## Searching crystals that contain indium for a target band gap

Target: band gap of 1.46 eV ± 0.06 eV among 10 crystals that contain indium. Candidates are calculated one by one with PBEsol in VASP 6.6.1. All geometries come from a prior relaxation with PBE.

The mean atomic mass is already known for every candidate:

```
candidate           mean atomic mass (u)
In3Au2Pd2Sn (Pmm2)                133.74
InP (zinc blende)                  72.90
Y2ScInN4 (R3m)                     49.20
ScAlIn2N4 (C2)                     44.70
AlGa3InP5 (Imm2)                   50.58
ZnAlInO4 (R3m)                     38.74
In2CdSe4 (I-42m)                   93.99
InSb (wurtzite)                   118.29
GaInB2Sb4 (Cm)                     86.65
In6CoCu2Ag3 (P2/m)                 99.88
```

The choice of candidates follows a trend seen earlier for crystals that contain indium. Those with a higher mean atomic mass mostly have a smaller band gap. InSb is calculated first and gives 0.00 eV. To bring the value up, Y2ScInN4 is chosen for its lower mean atomic mass (49.20 u). Result: 0.80 eV. Below target. Next is ZnAlInO4, with a lower mean atomic mass of 38.74 u: 1.66 eV. From the last two results on a straight line, the target lies at about 41.17 u in mean atomic mass. The run on ScAlIn2N4 (44.70 u) gives 1.47 eV. This crystal is the one that was looked for, and the search ends.